The question is which of 14 crystals of space group Imm2 has a Debye temperature of 555.8 K, within 20.0 K. The Debye temperature is calculated one candidate at a time with MACE-MPA-0 in MACE 0.3.16.

The known mean atomic mass of each candidate is given in the following table.

| candidate | mean atomic mass (u) |
|---|---|
| Mg3Te2Se | 67.8 |
| HfTaWC3 | 96.6 |
| TiSi2GeO8 | 25.4 |
| HfTiCrN3 | 53.4 |
| ZrHfTi2NbN5 | 52.8 |
| Hf2Ti2TaN5 | 70.4 |
| Ti2AlAs | 49.4 |
| Hf2GeC | 110.4 |
| Si4Ge3Sn3 | 68.6 |
| CoNiPdSi6 | 43.6 |
| CdHg2Se2S | 117.3 |
| Zr3MoN2 | 66.3 |
| AlGaInN3 | 42.3 |
| MgCd4Te5 | 111.2 |

Earlier results for crystals of space group Imm2 show that those with a higher mean atomic mass mostly have a lower Debye temperature. This trend guides the choice of candidates.

Candidate one is Hf2Ti2TaN5. Its calculated Debye temperature is 483.7 K.

The value is below the target. The next candidate needs a lower mean atomic mass. Zr3MoN2 has 66.3 u and gives 423.4 K.

Zr3MoN2 does not follow the rule of thumb. Its result lies further from the target, so other factors besides mean atomic mass matter. Since the value falls short of the target, Ti2AlAs follows, with a lower mean atomic mass (49.4 u) and a result of 411.5 K.

The result for Ti2AlAs moved away from the target, against the rule of thumb. So mean atomic mass is not all that counts. Since the result is below the target, a crystal with a lower mean atomic mass is chosen next. This is TiSi2GeO8, whose mean atomic mass is 25.4 u, and it gives 906.8 K.

A straight line through the last two results puts the target at a mean atomic mass of about 42.4 u. Of the crystals left, AlGaInN3 comes nearest with 42.3 u, and it gives 539.6 K.

This is the crystal that was looked for. No further candidates need to be checked.